## ZnInSiN3 (Cc): finding the right biaxial strain in the (001) plane for a target minimum direct gap

Goal for ZnInSiN3 (Cc): find the biaxial strain in the (001) plane at which its minimum direct gap reaches 3.248 eV, within 0.010 eV. We calculate this with HSE06@PBE in GPAW 26.7.0. All geometries had been relaxed with r2SCAN before this step. The available settings are limited to -1.2, 0, +1.2 and +2.4 %, and the answer must be sought among these.

Run 1 at +2.4 % gives 3.028 eV. First run was at the edge of the available settings, and the value fell short. That leaves only settings on one side to try. Running +1.2 % next: 3.145 eV. A straight line through the last two runs hits the target at about +0.1 %. The nearest available setting is 0 %, which gives 3.213 eV.

Good direction, too small a step. Going further to −1.2 % gives 3.254 eV. That is within the tolerance, so the search stops here after four runs. Interpolated between runs, exactly 3.248 eV would come at roughly −1.02 %.

Here are all the runs from above, in the order they were made:

| strain (%) | minimum direct gap (eV) |
|---|---|
| 2.4 | 3.028 |
| 1.2 | 3.145 |
| 0 | 3.213 |
| −1.2 | 3.254 |